# Finding a target mean nearest-neighbour distance among crystals of three elements

The target is a mean nearest-neighbour distance of 2.444 Å, with a tolerance of 0.030 Å. The candidates are 13 crystals of three elements. The mean nearest-neighbour distance comes from SevenNet-l3i5 calculations in SevenNet, one crystal at a time.

The mean atomic mass of each candidate is already known and listed below.

| candidate | structure | mean atomic mass (u) |
|---|---|---|
| Ga3InN4 | P-43m | 47.50 |
| Al7GaN8 | P3m1 | 23.17 |
| Sc2MnSe4 | spinel | 65.82 |
| InBN2 | R3m | 38.41 |
| HfTiCl6 | Fm-3m | 54.88 |
| Ga4P3N | Cm | 48.23 |
| Ag2PdSn | Pm | 110.22 |
| CuBiTe2 | P3m1 | 131.93 |
| ZnHgS2 | P3m1 | 82.52 |
| TbCuAs2 | P4/nmm | 93.08 |
| Mn3InC | Pm-3m | 58.33 |
| GaCoO3 | cubic perovskite | 35.33 |
| BeCo2Si | Heusler | 38.74 |

Earlier data on crystals of three elements link the mean atomic mass to the mean nearest-neighbour distance. A higher mean atomic mass there mostly means a larger mean nearest-neighbour distance. This directs the search. Starting with Ag2PdSn gives 2.877 Å. The result is above the target. The next candidate should have a lower mean atomic mass. ZnHgS2, at 82.52 u, gives 2.425 Å. The crystal meets the target. No further candidates are needed.